# Finding the strain along [100] under uniaxial stress that gives SrBiIO2 (Cmcm) a chosen effective hole mass

Let's find the strain along [100] under uniaxial stress at which the effective hole mass of SrBiIO2 (Cmcm) hits 1.656 mₑ, within 0.007 mₑ. We use VASP with PBEsol for each run. The list of possible settings is short: -1.5, -1, -0.5 and 0 %. Nothing outside that list can be run.

A first run at -1 % gives 1.614 mₑ. That is too low, and from one run we can't tell which way to go. So we try -0.5 % as well, which gives 1.659 mₑ.

Close enough, so no further runs are needed. An interpolation between the runs suggests that exactly 1.656 mₑ is reached at about -0.533 %.